At what pressure does the density of TaVSe5 (I4mm) come to 4.4 g/cm³, within 0.1 g/cm³? To answer this, we carried out PBEsol calculations with GPAW. The setting can take only the values 0, 1.5, 3 and 6 GPa, and no other values were available for the calculations.

The first run, at 0 GPa, gives 4.1 g/cm³.

At this point the value is too low. It is known that pressure raises the density. Following this, we chose 3 GPa, which gives 4.4 g/cm³. This is within the tolerance, so the search is complete.